Looking for the right lattice parameter c among crystals with the wurtzite structure

The task is to find, among 9 crystals with the wurtzite structure, a crystal whose lattice parameter c is 4.1533 Å within 0.0700 Å. We use MACE-MPA-0 in MACE and calculate one candidate after the other.

For every candidate, the mean atomic mass is known in advance. Here are the values:

```
candidate,mean atomic mass (u)
LiCl,21
BN,12
CdO,64
AlP,29
HgO,108
WN,99
GeC,42
TaAs,128
SiC,20
```

Among crystals with the wurtzite structure, earlier results show the lattice parameter c mostly rising with the mean atomic mass: a higher mean atomic mass usually means a larger lattice parameter c. This guides the search. The first candidate is TaAs, and its lattice parameter c comes out as 8.9586 Å. Since we are above the target, we move to a lower mean atomic mass and try BN, with a mean atomic mass of 12 u. This gives 4.1849 Å. This lies within the tolerance of the target, so we have found our crystal.